The runs below search 10 crystals that contain aluminium for one whose formation energy is -0.317 eV/atom, allowing 0.009 eV/atom either way. Each run covers one candidate and uses BLYP+D3(BJ) in SIESTA.

Earlier calculations give the mean nearest-neighbour distance for every candidate, as shown in the following table.

| candidate | structure | mean nearest-neighbour distance (Å) |
|---|---|---|
| Al2In2BiSbAs2 | Pmm2 | 2.604 |
| AlGa3TlAs5 | R3m | 2.492 |
| Al2In6SbAsP6 | Cm | 2.475 |
| AlIn3AsP3 | Aem2 | 2.462 |
| AlInSbAs | Pmm2 | 2.587 |
| AlGa3TlSb5 | R3m | 2.694 |
| AlIn3SbP3 | Aem2 | 2.490 |
| AlGa3TlP5 | R3m | 2.391 |
| AlInBiAs | Pmm2 | 2.620 |
| AlGa3TlN5 | R3m | 1.971 |

Earlier results for crystals that contain aluminium show that those with a larger mean nearest-neighbour distance mostly have a higher formation energy. This guides the choice of candidates.

The search starts with AlIn3AsP3, whose formation energy turns out to be -0.359 eV/atom.

That is below the target. The next candidate therefore has a larger mean nearest-neighbour distance: AlIn3SbP3, at 2.490 Å, which gives -0.279 eV/atom.

The last result is too high, so a crystal with a smaller mean nearest-neighbour distance is next: Al2In6SbAsP6, whose mean nearest-neighbour distance is 2.475 Å. It gives -0.316 eV/atom.

This crystal meets the target of -0.317 eV/atom, which ends the search.